# Matching a set volume per atom within a group of crystals of space group P-4m2 that contain carbon

Which of 9 crystals of space group P-4m2 that contain carbon has a volume per atom of 21.28 Å³, within 0.40 Å³? We calculate the volume per atom for one candidate at a time. Each run uses r2SCAN in VASP. Each candidate comes with a known mean atomic mass. Here are the values.

```json
[
  {"candidate": "SiGe2C", "mean atomic mass (u)": 46.34},
  {"candidate": "WSiC2", "mean atomic mass (u)": 58.99},
  {"candidate": "Mg2Fe3Co3C2", "mean atomic mass (u)": 41.70},
  {"candidate": "SiPb2C", "mean atomic mass (u)": 113.62},
  {"candidate": "GeSn2C", "mean atomic mass (u)": 80.52},
  {"candidate": "Ca3Hf3Cd2C2", "mean atomic mass (u)": 90.45},
  {"candidate": "SnC3", "mean atomic mass (u)": 38.69},
  {"candidate": "SiSn2C", "mean atomic mass (u)": 69.38},
  {"candidate": "Na3Zr3In2C2", "mean atomic mass (u)": 59.63}
]
```

The choice is guided by earlier results for crystals of space group P-4m2 that contain carbon. In those, the mean atomic mass and the volume per atom mostly increase together. A higher mean atomic mass therefore points to a larger volume per atom. We start with GeSn2C. The result is 21.93 Å³. This is too high. So we pick a crystal with a lower mean atomic mass: SiSn2C, with 69.38 u. It gives 21.33 Å³. This crystal meets the tolerance. The search ends after two runs.